This search goes through 14 crystals that contain cobalt, calculating one volume per atom at a time with PBEsol in VASP 6.6.1, until one comes within 0.200 Å³ of 12.763 Å³. Before the search begins, the mean atomic mass is known for every candidate. The table lists these values.

```
candidate   structure  mean atomic mass (u)
HfCo2W         P4/mmm                 120.0
Co2Pd2SiGe       P3m1                  71.9
CoNiPd2Ge4         Pm                  77.6
Co3Pd            C2/m                  70.8
HfGaCo          P-62m                 102.4
CoSnO3            R32                  45.1
NbCo2Cu          P3m1                  68.6
NbCoRu2        P4/mmm                  88.5
Fe3Co3Pt2        Pmmm                  91.8
CoNi2PdB4          Pm                  40.7
CoNiRu2Si4       Cmmm                  54.0
InCoCu           P3m1                  79.1
Co9Ni2Pt       P4/mmm                  70.2
TiAl4CoNi2         Pm                  41.5
```

For crystals that contain cobalt, a higher mean atomic mass has mostly gone together with a larger volume per atom in earlier results, and this helps us decide which candidate to try.

A first calculation for Co9Ni2Pt gives 10.808 Å³. The value falls short of the target, so we go to a higher mean atomic mass. For HfGaCo (mean atomic mass 102.4 u), the result is 14.662 Å³. From a linear estimate, a mean atomic mass of about 86.5 u should hit the target. Of the remaining crystals, NbCoRu2 is closest at 88.5 u, and its result is 13.397 Å³. Drawing a straight line through the previous two points, the target should be near a mean atomic mass of 81.5 u. The nearest remaining candidate is InCoCu, at 79.1 u, which gives 14.597 Å³. For InCoCu, the value moved away from the target, contrary to the rule of thumb. This shows that the mean atomic mass does not decide everything, and we continue. Since the result is above the target, we look for a lower mean atomic mass. Co3Pd, at 70.8 u, gives 11.578 Å³. The linear estimate from the last two results is a mean atomic mass of about 74.1 u. The closest remaining candidate is Co2Pd2SiGe, with 71.9 u, and it yields 12.706 Å³. With a result this close to 12.763 Å³, this crystal is the answer, found after six runs.